### The maximum atomic spin moment of films that contain manganese and the search for a given value

Among 10 films that contain manganese, I looked for one with a maximum atomic spin moment of 3.61 μB, within 0.04 μB, calculating the maximum atomic spin moment with LDA in SIESTA for one candidate at a time. Earlier calculations provide the density of states near the Fermi level for all of the candidates, which I list here.

```
candidate        crystal structure                    film  DOS within 0.2 eV of the Fermi level (states/eV per atom)
MnAu2(001)                  I4/mmm                   4.3 Å                                                      0.481
MnZnS2(110)                 P4/mmm                   9.8 Å                                                      0.434
CaMn2AsP(11-20)               P3m1                   3.7 Å                                                      0.687
MnGa(110)                   P4/mmm                  11.3 Å                                                      0.630
MnNi2Sb(110)               Heusler                   6.2 Å                                                      0.716
MnNiSb(110)           half-Heusler                  10.3 Å                                                      0.381
MnPtSb(110)           half-Heusler                   4.4 Å                                                      0.625
MnPdGe(10-10)                P-62m                   4.0 Å                                                      0.652
MnCoNi2(110)                  Pmmm                   7.9 Å                                                      1.429
Mn2Fe3Ni5(110)                   –  9 Å, Mn at the surface                                                      1.020
```

Among films that contain manganese, a higher density of states near the Fermi level has mostly gone together with a smaller maximum atomic spin moment in earlier results, and this guided the search.

1. For MnZnS2(110), the first candidate, the result was 3.99 μB.
2. That is too high, so I took a crystal with a higher density of states near the Fermi level next: CaMn2AsP(11-20), with a density of states near the Fermi level of 0.687 states/eV per atom. It gave 2.93 μB.
3. On a straight line through the two latest results, the target corresponds to a density of states near the Fermi level of about 0.525 states/eV per atom. Among the remaining crystals, MnAu2(001) is closest at 0.481 states/eV per atom. It gave 3.97 μB.
4. The last two results, taken on a straight line, point to a density of states near the Fermi level of about 0.552 states/eV per atom. With 0.625 states/eV per atom, MnPtSb(110) comes nearest of the remaining candidates, and its result was 3.92 μB.
5. This value is too high. A higher density of states near the Fermi level was called for, so I chose MnPdGe(10-10), at 0.652 states/eV per atom, which gave 3.64 μB.

That result identifies the crystal I was looking for, and no further candidates were examined.